# Locating the target maximum zone-centre phonon frequency without LO shift in a screen of crystals that contain gold

This report tracks a search among 12 crystals that contain gold for a maximum zone-centre phonon frequency without LO shift of 109.9 cm⁻¹ within 20.0 cm⁻¹, using SevenNet-0 in SevenNet, one candidate per run. The mean atomic mass is available for all candidates:

```
candidate           mean atomic mass (u)
AlIn3Au2Sb6 (C222)                   125
K2CuAuO4 (Amm2)                       50
Ag2Au2SeS (Amm2)                     120
YVCoAu (Amm2)                         99
BaIn2AuGe (I4mm)                     127
LiAuS2 (C2/c)                         67
In3Cu2Au2Sn (Pmm2)                   123
InAu2Pd (I-4m2)                      154
Zr3Au (Pm-3n)                        118
CuAuSn8 (C222)                       121
YAuAs2 (P4/nmm)                      109
YTi2AuO6 (Pmn2_1)                     48
```

Earlier results for crystals that contain gold show that those with a higher mean atomic mass mostly have a lower maximum zone-centre phonon frequency without LO shift. This guides the choice.

1. The first candidate is CuAuSn8, with a maximum zone-centre phonon frequency without LO shift of 130.6 cm⁻¹.
2. The result is above the target, so the next candidate has a higher mean atomic mass. AlIn3Au2Sb6, at 125 u, gives 273.6 cm⁻¹.
3. AlIn3Au2Sb6 goes against the expected trend and lands further from the target, so more than mean atomic mass matters here. The search continues. Since the value is too high, we pick InAu2Pd, whose mean atomic mass is higher at 154 u. The result is 118.6 cm⁻¹.

The target of 109.9 cm⁻¹ is met, and the search ends with this crystal.